Which of the 13 crystals of space group C2 that contain selenium has a volume per atom of 30.6 Å³, within 0.3 Å³? We calculate the volume per atom of one candidate after another with PET-OMAD-S in UPET 0.3.1. The following list gives the known mean atomic mass for all candidates.

| candidate | mean atomic mass (u) |
|---|---|
| ZnCu4HgSi2Se8 | 75.51 |
| Sb4Te3Se3 | 110.68 |
| Li2Al2Te3Se | 66.20 |
| Bi4Te3Se3 | 145.56 |
| ZnHgSiSe2S2 | 73.73 |
| AlAgSiTe2Se2 | 82.30 |
| Hg6TeSe3S2 | 136.01 |
| Mg6TeSe3S2 | 47.87 |
| SnSeS | 76.58 |
| SiGeSn2Se4S4 | 65.19 |
| Zn6TeSe3S2 | 68.41 |
| Cd6TeSe3S2 | 91.92 |
| Cd2SeS | 83.96 |

Within crystals of space group C2 that contain selenium, those with a higher mean atomic mass have in earlier results mostly shown a larger volume per atom, so the mean atomic mass serves as a guide when choosing among the candidates.

Beginning with AlAgSiTe2Se2, we find a volume per atom of 26.7 Å³. As this falls short, the next choice is Sb4Te3Se3, whose mean atomic mass of 110.68 u is higher, and its result is 29.2 Å³. On a straight line through the last two points, the target corresponds to a mean atomic mass of about 126.57 u. We therefore take Hg6TeSe3S2, whose mean atomic mass of 136.01 u is the closest left, and obtain 28.5 Å³. This goes against the rule of thumb, since Hg6TeSe3S2 lands further from the target. Other things than the mean atomic mass matter too, and the search carries on. Since the result is below the target, we turn to a crystal with a higher mean atomic mass, namely Bi4Te3Se3 (145.56 u). It gives 30.5 Å³. The search is thus finished after four runs, since this crystal is the one we set out to find.